# Selecting from crystals that contain niobium by density of states near the Fermi level

One at a time, 10 crystals that contain niobium are calculated with vdW-DF-C09 in SIESTA until one has a density of states near the Fermi level of 0.80 states/eV per atom, within 0.03 states/eV per atom. Before these calculations, all structures had been relaxed with r2SCAN. For all candidates the mean atomic mass is known beforehand:

```
candidate    structure  mean atomic mass (u)
TiTaNbRu3         P4mm                   104
TiNbPb2O6          R3m                    65
HfTaNbRu3         P4mm                   126
ZrHfTaNb2N5       Imm2                    71
Nb3Au            Pm-3n                   119
ZrTaNbRu3         P4mm                   111
NbSi2           P6_422                    50
Ta2Nb2VC5          R3m                    66
TaNbRu3W          P4mm                   127
TaNb2B2         P4/mbm                    78
```

The choice is guided by earlier results for crystals that contain niobium: where the mean atomic mass is higher, the density of states near the Fermi level is mostly higher as well.

The first candidate is ZrTaNbRu3, with a density of states near the Fermi level of 0.96 states/eV per atom. The value is too high, so TaNb2B2 is tried next for its lower mean atomic mass of 78 u. It gives 0.27 states/eV per atom. The last two results, joined by a straight line, suggest a mean atomic mass of about 103 u. Among the rest, TiTaNbRu3 (104 u) is nearest. It gives 0.79 states/eV per atom. The search therefore ends here with the crystal sought.